**Locating the biaxial strain in the (11-20) plane at which ZrCo2Si6 (P-3m1) reached the desired in-plane stress**

In this section, the biaxial strain in the (11-20) plane was sought at which the in-plane stress of ZrCo2Si6 (P-3m1) reached 2.644 GPa to within 0.500 GPa. The runs were made with PET-OMAD-S in UPET. Calculations could be performed at -2, -1, +1 and +2 %, and at these settings alone.

The value obtained in the first run, at -2 %, was -5.855 GPa.

The current result was too low. As more stretching needs more tensile stress, the setting was moved to +1 %, where the value came out at 2.521 GPa.

The run at +1 %, with 2.521 GPa, met the target. In all, two runs had been made.